We used LAMMPS with rigid-ion Morse to work out which biaxial strain in the (0001) plane gave MgNiO2 (R-3m) a volume per atom of 9.183 Å³, allowing 0.030 Å³ either way. Only the settings -2.4, -1.2, 0, +1.2 and +2.4 % are admissible for the calculations.

We opened with a run at 0 %. It returned 9.357 Å³. At this point the value was too high. We knew that stretching a crystal usually gives it more volume, so we moved to −2.4 %, which gave 9.052 Å³.

A straight line through the last two runs reached the target at about −1.4 %. The nearest setting available was −1.2 %, and it gave 9.204 Å³. This result was close enough to the target of 9.183 Å³, and the search ended after three runs.